Which of 9 films with (010) faces that contain phosphorus has an electron affinity of 4.73 eV, within 0.03 eV? We answer this by calculating candidates one by one with HSE06@PBE in GPAW. Before these calculations, all structures were relaxed with PBE. Earlier calculations give the band gap for every candidate, as listed in the following table.

```
candidate        crystal structure                     film  band gap (eV)
AlGa2SbPN(010)                   –   7 Å, Sb at the surface           2.17
AlGa2P2N(010)                    –    7 Å, P at the surface           2.55
Al3AsP2(010)                  Imm2                   11.8 Å           1.77
Al2InAsP2(010)                   –  12 Å, As at the surface           1.67
Al4As3P(010)                    Cm                   10.0 Å           1.52
Al5GaAs4P2(010)                 Cm                    6.0 Å           0.97
Al3GaAs3P(010)                  Cm                    8.0 Å           1.86
Al2GaIn2P5(010)                 Cm                    8.0 Å           2.14
AlGaTlP3(010)                 Imm2                    4.0 Å           2.08
```

Earlier results help here. Among films with (010) faces that contain phosphorus, those whose band gap is larger mostly have an electron affinity that is smaller, and this guides the choice.

A first calculation for Al2GaIn2P5(010) yields an electron affinity of 3.79 eV.

This is too low, so we turn to a crystal with a smaller band gap: Al5GaAs4P2(010), with 0.97 eV. It gives 4.74 eV.

That settles the search: this crystal is the one that was looked for.